**Finding the thickness of a film with (001) faces that gives NbGe2 (I4/mmm) a chosen surface energy**

We want to find the thickness of a film with (001) faces at which NbGe2 (I4/mmm) has a surface energy of 1.135 J/m², within 0.004 J/m². To find it, we use calculations with PBE, carried out in CP2K 2026.2. Calculations are available only at the following settings: 4.2, 8.5, 12.7 and 17 Å.

The first run, at 8.5 Å, gives 1.095 J/m². The value is too low. Since one run cannot tell us in which direction to move, we try a second setting, 17 Å, and obtain 1.054 J/m². The direction was wrong, so we go the other way, to 4.2 Å. The result is 1.135 J/m². The search therefore ends after three runs, since the result is within the tolerance.